The task was to identify which of 10 crystals that contain indium has a Young's modulus of 85.6 GPa within 10.0 GPa. The Young's modulus was computed successively for individual candidates with PET-MAD-S 1.6 in UPET 0.3.1.

Values of the volume per atom from earlier calculations are collected for all candidates in the following table.

```
candidate             volume per atom (Å³)
InBSbAs (Pm)                          22.9
In8Sb3N5 (Pm)                         22.8
AlGaIn4N6 (P3m1)                      14.0
InAuPtSn (P3m1)                       21.5
Al2In2BAs5 (R3m)                      23.2
YSc4InN6 (C2/m)                       12.1
YSc6InN8 (C2/m)                       11.9
In4As3P (P-43m)                       27.7
AlGa2InSb4 (Cm)                       30.6
In2Ag7Au5Sn2 (I-42m)                  18.7
```

For crystals that contain indium, earlier results indicate that the Young's modulus is mostly lower where the volume per atom is larger. The search made use of this relation. We began with YSc4InN6, for which the Young's modulus is 314.1 GPa. To lower the result, we selected a crystal with a larger volume per atom: InBSbAs, at 22.9 Å³. Its calculation yields 82.2 GPa. The result lies within the tolerance, and this crystal is therefore the one sought.